**Finding the biaxial strain in the (001) plane that gives VRu (CsCl type) the wanted volume per atom**

Goal: find the biaxial strain in the (001) plane at which VRu (CsCl type) has a volume per atom of 13.734 Å³, give or take 0.010 Å³. Method: PBE in CP2K. For this check, the available settings are -2, -1, 0, +1 and +2 %, so the answer has to come from one of those.

At 0 % the result is 13.544 Å³.

The value so far is too low. Since stretching a crystal usually gives it more volume, the next run goes to +2 %, which gives 13.735 Å³.

This one is inside the tolerance, and the search ends with two runs.